## The pressure that gives CuBiTe2 (R-3m) a chosen Fermi velocity

At which pressure does the Fermi velocity of CuBiTe2 (R-3m) reach 6.139 ×10⁵ m/s? A deviation of 0.060 ×10⁵ m/s is allowed. The runs use r2SCAN in VASP. The settings at which a calculation may be performed are restricted to 0, 1.5, 3 and 6 GPa.

The search begins at 3 GPa. There the value is 6.785 ×10⁵ m/s. Too high so far. One point cannot show the trend. The next run is at 0 GPa, and it gives 6.105 ×10⁵ m/s. The value is close enough to the target. No further runs are needed.